# Solution: choosing the strain along [110] under uniaxial stress that gives Li2MnFeO4 (I-4m2) its wanted density

Question: which strain along [110] under uniaxial stress gives Li2MnFeO4 (I-4m2) a density of 4.35 g/cm³, within 0.01 g/cm³? It is answered by runs with PBE in VASP 6.6.1. The setting must be one of -2, -1, 0, +1 and +2 %, as no other runs are possible.

At 0 %, the first run gives 4.37 g/cm³.

Next step: +2 %, chosen because the value is too high and stretching a crystal usually lowers its density. This run gives 4.32 g/cm³.

By a linear estimate from the last two runs, the target lies near +0.8 %. The closest setting available, +1 %, gives 4.35 g/cm³.

The search therefore ends here, after three runs, with a result close enough to 4.35 g/cm³.